The exercise asked at which strain along [100] under uniaxial stress the mean nearest-neighbour distance of LiGaO2 (P4/mmm) reached 1.9219 Å, within 0.0005 Å. Calculations with LAK in VASP were used to answer it. Only -3.6, -2.4, -1.2 and 0 % were open to calculation, so the answer had to be chosen from among these values.

We began at 0 % and obtained 1.9181 Å. With the first run at the end of the available range and its result too low, every remaining candidate lay on one side. We took −1.2 % next and obtained 1.9219 Å. This fell within the tolerance, so the search was complete after two runs.